We searched 15 crystals that contain aluminium for a band gap of 1.09 eV (within 0.10 eV). The band gap of each candidate was computed in turn with optB88-vdW in SIESTA 5.4.2. Structural relaxation was carried out separately, with PBE, ahead of these calculations. We start from the mean atomic mass, known in advance for all candidates:

<table>
<tr><th>candidate</th><th>structure</th><th>mean atomic mass (u)</th></tr>
<tr><td>Al2GaInN4</td><td>P222_1</td><td>36.82</td></tr>
<tr><td>AlGaInP3</td><td>Imm2</td><td>50.74</td></tr>
<tr><td>LaLuSc2Al4O12</td><td>C2/m</td><td>35.19</td></tr>
<tr><td>Al5In2</td><td>R-3m</td><td>52.08</td></tr>
<tr><td>Al8CoCu3</td><td>C2</td><td>38.79</td></tr>
<tr><td>Cs3NbAl2Si3</td><td>P-62m</td><td>69.98</td></tr>
<tr><td>Zn2Al3InO8</td><td>Cm</td><td>32.47</td></tr>
<tr><td>Al5GaN6</td><td>P31m</td><td>24.06</td></tr>
<tr><td>AlGa2As3</td><td>Imm2</td><td>65.20</td></tr>
<tr><td>ScAlIn2N4</td><td>P4mm</td><td>44.70</td></tr>
<tr><td>Al5GaSb6</td><td>P31m</td><td>77.93</td></tr>
<tr><td>Al4C3</td><td>R-3m</td><td>20.57</td></tr>
<tr><td>AlGaBN3</td><td>P3m1</td><td>24.92</td></tr>
<tr><td>AlGaInP3</td><td>P3m1</td><td>50.74</td></tr>
<tr><td>LaAlGe</td><td>I4_1md</td><td>79.51</td></tr>
</table>

Among crystals that contain aluminium, a higher mean atomic mass has mostly gone together with a smaller band gap in earlier results. This trend guides which candidate we try next.

1. First in line is Al8CoCu3. Its band gap is 0.00 eV.
2. This is too low, so we turn to a crystal with a lower mean atomic mass: Al5GaN6, whose mean atomic mass is 24.06 u. It gives 3.82 eV.
3. The last two results, joined by a straight line, suggest a mean atomic mass of about 34.59 u. Among the remaining crystals, LaLuSc2Al4O12 with 35.19 u is closest. Its result is 3.66 eV.
4. The value lies above the target, so we move to Al2GaInN4, whose higher mean atomic mass of 36.82 u should help. It gives 2.02 eV.

In short, the search comes up empty. Judging by the results so far and the rule we followed, the wanted crystal should have a mean atomic mass between 36.82 u and 38.79 u, but the candidates not yet computed all lie outside this range. The closest value we obtained was 2.02 eV, for Al2GaInN4.